## Biaxial strain in its plane needed for a chosen maximum zone-centre phonon frequency without LO shift in WMoS4 (single layer)

At what biaxial strain in its plane does the maximum zone-centre phonon frequency without LO shift of WMoS4 (single layer) reach 448 cm⁻¹, within 1 cm⁻¹? Calculations with MACE-MPA-0+D3(BJ) in MACE 0.3.16 were used to find out. Calculations are available only at the following settings: -1, -0.5, 0, +0.5 and +1 %.

At 0 %, the starting point, the result is 452 cm⁻¹.

The result lies above the target. To learn which way to move, a second run was made at -1 %, and it gives 459 cm⁻¹.

A straight-line estimate through the last two runs lands at about +0.57 %. Since +0.5 % is the nearest available setting, that was run next, giving 448 cm⁻¹.

That meets the target within the tolerance, which ends the search after three runs.